## Screening tin vacancies in crystals that contain carbon for a chosen defect formation energy

Among 11 tin vacancies in crystals that contain carbon, one with a defect formation energy of 3.355 eV, within 0.100 eV, is sought. Candidates are calculated one at a time with PBEsol in GPAW.

For each candidate, the maximum shift of a host atom is known from earlier calculations:

```
candidate	crystal structure	defect	max. shift of a host atom (Å)
Ge6SnC	P3m1	Sn vacancy, cell of 31 atoms	0.6
Si5Sn2C	Cmm2	Sn vacancy, cell of 31 atoms	0.6
Si2Ge2SnC	P3m1	Sn vacancy, cell of 23 atoms	0.4
Si4Ge3Sn2C3	P3m1	Sn vacancy (4-fold site), cell of 35 atoms	0.3
SnGeSiC	P3m1	Sn vacancy, cell of 35 atoms	0.5
Si2GeSnC2	I-4m2	Sn vacancy, cell of 29 atoms	0.1
SiSnC2	P3m1	Sn vacancy (site 3 of 3), cell of 35 atoms	0.2
Si5Ge4Sn3C4	P3m1	Sn vacancy (next to 3 C), cell of 47 atoms	2.4
Ge2Sn3C	P3m1	Sn vacancy (next to 1 C), cell of 23 atoms	0.7
Si7Sn2C	Cm	Sn vacancy (site 2 of 2), cell of 29 atoms	1.3
Si4GeSn2C5	P3m1	Sn vacancy (site 2 of 2), cell of 35 atoms	0.5
```

In earlier results for tin vacancies in crystals that contain carbon, maximum shift of a host atom and defect formation energy mostly move in opposite directions, a larger maximum shift of a host atom coming with lower values of defect formation energy. The next candidate is chosen accordingly.

For the Sn vacancy in Si2Ge2SnC, the first candidate, the defect formation energy is 3.819 eV. This is above the target. A candidate with a larger maximum shift of a host atom should help, and the Sn vacancy in Ge6SnC has one, at 0.6 Å. Its result is 3.363 eV. This crystal is the one looked for, found after two runs.